Locating the pressure at which Zn3Sb2 (Pn-3m) attains a given density

The aim was to find the pressure for which Zn3Sb2 (Pn-3m) has a density of 6.19 g/cm³, to a tolerance of 0.02 g/cm³. Calculations were carried out with WC in SIESTA. Runs are available at 0, 1.5, 3 and 4.5 GPa and at no other settings.

At 4.5 GPa, the initial run gave a value of 6.34 g/cm³. The next setting, 1.5 GPa, was selected on physical grounds: the value so far was too high, and pressure raises the density. This run gave 6.05 g/cm³.

A linear estimate based on the last two runs places the target near 2.9 GPa. We therefore calculated at 3 GPa, the closest available setting, and obtained 6.20 g/cm³. The result is within the tolerance, and no further runs were needed. In total the search took three runs.